The aim is to find which of 12 crystals that contain niobium has a volume per atom of 10.56 Å³, within 0.30 Å³, calculating one candidate at a time with r2SCAN in VASP.

Below, each candidate is listed with its known mean atomic mass.

```
candidate                  mean atomic mass (u)
NbAs (zinc blende)                           84
Nb3Au2H (I-4m2)                             112
NbAs (I4_1md)                                84
SrNbO3 (cubic perovskite)                    46
NbC (rock salt)                              52
NbRu (CsCl type)                             97
NbB2 (P6/mmm)                                38
NbAg3 (I4/mmm)                              104
LiNbO3 (R-3c)                                30
NbAs (rock salt)                             84
NbP (P4/nmm)                                 62
NbH (I4/mmm)                                 47
```

In earlier results for crystals that contain niobium, mean atomic mass and volume per atom mostly rise together: a higher mean atomic mass goes with a larger volume per atom. This guides the choice.

For the first candidate, NbC, the volume per atom comes out at 11.24 Å³. Since the result is above the target, SrNbO3 is chosen next for its lower mean atomic mass of 46 u. Its result is 13.16 Å³. That is further from the target than before, so the mean atomic mass of SrNbO3 did not predict it well. The search continues. Since the result is too high, LiNbO3 is chosen next for its lower mean atomic mass of 30 u, and it gives 10.60 Å³. Here the result is within the tolerance around the target 10.56 Å³, so this is the crystal sought.